For AlCuBr2Cl2 (Cm), we search for the strain along [010] under uniaxial stress that gives a band gap of 1.42 eV, with a tolerance of 0.01 eV. The calculations use LDA in CP2K 2026.2. The settings we are able to run are -2, -1, 0 and +1 %, and no others.

Our starting point is +1 %, with a result of 1.34 eV.
The first run, at the outermost setting, gave a value that is too low. With that, the search can only move in one direction. Next comes -1 %, with a result of 1.42 eV.
That falls within the tolerance, so the search is finished.